To find which of 9 crystals that contain boron has a minimum direct gap of 2.138 eV within 0.100 eV, we run WC calculations in GPAW 26.7.0, one candidate at a time. The crystal structures had been relaxed beforehand with r2SCAN.

Below we list the mean atomic mass, which is already available for all candidates.

```
candidate  structure  mean atomic mass (u)
K2InBO4        F-43m                 33.48
K2GaBO4        F-43m                 27.84
B3SbAs2         P3m1                 50.67
GaB2Sb2As       Imm2                 68.30
CuBO2         P2_1/c                 26.59
InCu2BTe4        I-4                 95.39
GaBAsP          Pmm2                 46.61
LiBO2         P2_1/c                 12.44
Sr2HgB2O6       R-3m                 44.86
```

For crystals that contain boron, a higher mean atomic mass has mostly gone along with a smaller minimum direct gap in earlier results. That trend guides which candidate to try. Our first calculation, for B3SbAs2, yields 1.554 eV. The last result is too low, which points to a crystal with a lower mean atomic mass. For Sr2HgB2O6, with 44.86 u, we get 1.445 eV. Contrary to expectation, Sr2HgB2O6 takes us further from the target. The mean atomic mass is evidently not the whole story, and the search continues. Since the result is below the target, the next candidate should have a lower mean atomic mass. We pick K2InBO4 (33.48 u), which gives 2.074 eV. It therefore matches the target of 2.138 eV, and the search is complete.